**Pressure and the density of Ba2MgWO6 (Fm-3m)**

For Ba2MgWO6 (Fm-3m), which pressure gives a density of 7.2 g/cm³, within 0.1 g/cm³? Each run is a PET-OMat-S calculation in UPET 0.3.1. Only the following settings are available: 0, 2.5, 5 and 10 GPa.

The first run is at 10 GPa. It gives 7.4 g/cm³. Because pressure raises the density and the current value is too high, the next setting to try is 2.5 GPa. This yields 7.0 g/cm³. A straight line through the last two runs reaches the target at about 6.2 GPa. The nearest available setting is 5 GPa. It gives 7.2 g/cm³. The target was 7.2 g/cm³. This result is within the tolerance, so the search ends.

Below is every run from the text above, in the order of calculation.

```
pressure (GPa),density (g/cm³)
10,7.4
2.5,7.0
5,7.2
```